Calculations with r2SCAN+rVV10 in VASP are used to find the biaxial strain in the (001) plane at which the minimum direct gap of CdMoTeO6 (P-42_1m) comes to 3.531 eV, within 0.004 eV. The structures themselves come from an earlier relaxation with PBE+D3(BJ). The available runs cover -1.2, 0, +1.2 and +2.4 % and nothing in between.

A first run at 0 % returns 3.491 eV. To see which way the value moves after a first result that is too low, we add a run at −1.2 % and obtain 3.439 eV. A straight line through the last two runs reaches the target at about +0.9 %. The nearest available setting is +1.2 %, which gives 3.520 eV. The result is closer, but not yet at the target, so we continue to +2.4 % and get 3.531 eV. This result falls inside the tolerance, and the search stops here.